The aim is to find, among 13 crystals of three elements, a crystal whose Young's modulus is 175.11 GPa within 8.00 GPa. We use SevenNet-l3i5+D3(BJ) in SevenNet 0.13.0 and calculate one candidate at a time.

The mean nearest-neighbour distance of each candidate is known from previous calculations and is given in the table.

| candidate | mean nearest-neighbour distance (Å) |
|---|---|
| Ga3In2N5 (R3m) | 2.0042 |
| TiSnS4 (P-3m1) | 2.5002 |
| LaYI6 (R3) | 3.0397 |
| Mg2ZnO3 (P2_1/m) | 2.1076 |
| HfSi5N8 (R-3m) | 1.8345 |
| KNaSe (half-Heusler) | 3.1241 |
| CaMg2N2 (P-3m1) | 2.2075 |
| Sn4SeS7 (P3m1) | 2.5942 |
| Ge2SeS3 (P3m1) | 2.4387 |
| Zr2GeO6 (P-3m1) | 2.1114 |
| Al2AsP (R3m) | 2.3798 |
| YNiSb (half-Heusler) | 2.7235 |
| SnPbBr6 (P312) | 2.7008 |

In earlier results for crystals of three elements, a larger mean nearest-neighbour distance usually came with a lower Young's modulus. The search makes use of this.

For YNiSb, the first candidate, the Young's modulus is 101.87 GPa. Too low, so we pick a smaller mean nearest-neighbour distance. For TiSnS4, with 2.5002 Å, we get 70.27 GPa. This goes against the rule of thumb, since TiSnS4 moved away from the target. The mean nearest-neighbour distance is clearly not the only factor, and the search goes on. Since the value is too low, we move to Zr2GeO6, which has a smaller mean nearest-neighbour distance (2.1114 Å). The result is 180.10 GPa. This crystal meets the target of 175.11 GPa, so the search stops after three runs.